A crystal with a set minimum direct gap, sought among crystals that contain arsenic

The task is to find, among 14 crystals that contain arsenic, a crystal whose minimum direct gap is 6.36 eV, with a tolerance of 0.20 eV. Each candidate is calculated in turn using mBJ in VASP 6.6.1. The calculations use structures that had previously been relaxed with PBE.

As a guide, the table below shows the mean atomic mass of each candidate, known beforehand.

```
candidate,structure,mean atomic mass (u)
Cd2As2O7,C2/m,44.2
Zn2As2O7,C2/m,35.7
Ga3As2P,I-4m2,65.0
Ag3AsSe3,R3c,90.8
GaAsO4,P3_121,34.8
CsAsH2O4,P2_1/m,34.2
B4SbAs2P,P-42m,43.2
Ga4SbAs2P,Pm,72.7
Li3AsO4,Pnma,20.0
PbSbAsO6,P312,55.5
LiCdAsO4,I-4,36.9
Ga5As2P3,I-4m2,59.1
Li2NbAsO6,R3,27.8
In4SbAsP2,Cm,89.7
```

For crystals that contain arsenic, previous results indicate that the minimum direct gap is mostly smaller where the mean atomic mass is higher. The search makes use of this when choosing the next crystal.

We start with Ga5As2P3. Its minimum direct gap is 2.00 eV. That is too low, so the next candidate is a crystal with a lower mean atomic mass: Li3AsO4, whose mean atomic mass is 20.0 u. It gives 6.55 eV. This crystal is therefore the one we were looking for, and no further candidates need checking.